### Finding the biaxial strain in the (001) plane that gives Zn5TeSe3S (Imm2) a chosen density

For Zn5TeSe3S (Imm2), the density depends on the biaxial strain in the (001) plane. We look for the setting that gives 5.04 g/cm³, within 0.01 g/cm³, using PBE in VASP. The available settings are limited to -1.6, -0.8, 0, +0.8 and +1.6 %. Other settings cannot be computed.

At +0.8 %, the starting point, the value comes out as 4.97 g/cm³.
Here the result is too low. Since stretching a crystal usually lowers its density, we can tell where to look rather than guess. The next run uses -0.8 %, and it yields 5.04 g/cm³.
This meets the target of 5.04 g/cm³ within the tolerance. The search took two runs.